The question is this. Which of 12 crystals that contain lanthanum has a band gap of 4.93 eV, within 0.20 eV? The band gap is calculated for one candidate at a time, with r2SCAN in the unnamed code.

We already know the mean atomic mass of all candidates. It is listed below.

\begin{tabular}{lr}
\hline
candidate & mean atomic mass (u) \\
\hline
LaAs (CsCl type) & 106.9 \\
NaLa (WC type) & 81.0 \\
LaRuAsO (P4/nmm) & 82.7 \\
LaH3O3 (P6\_3/m) & 27.1 \\
LaAgS2 (R-3m) & 77.7 \\
LaRu2 (Fd-3m) & 113.7 \\
LaCuTe2 (R-3m) & 114.4 \\
LaCl3 (P6\_3/m) & 61.3 \\
LaAlO3 (R-3c) & 42.8 \\
LaN (P4/nmm) & 76.5 \\
LaRhSi3 (I4mm) & 65.2 \\
LaOF (P4/nmm) & 58.0 \\
\hline
\end{tabular}

We draw on earlier results for crystals that contain lanthanum. In these, a higher mean atomic mass usually comes with a smaller band gap. The search is guided accordingly.

We begin with LaCuTe2. The result is 1.02 eV. This is too low. The next candidate should have a lower mean atomic mass. We take LaCl3, with a mean atomic mass of 61.3 u. It gives 4.34 eV. A straight line through the last two results puts the target at a mean atomic mass of about 51.9 u. Of the remaining candidates, LaOF comes nearest, at 58.0 u. It gives 5.05 eV. This is the crystal we were looking for.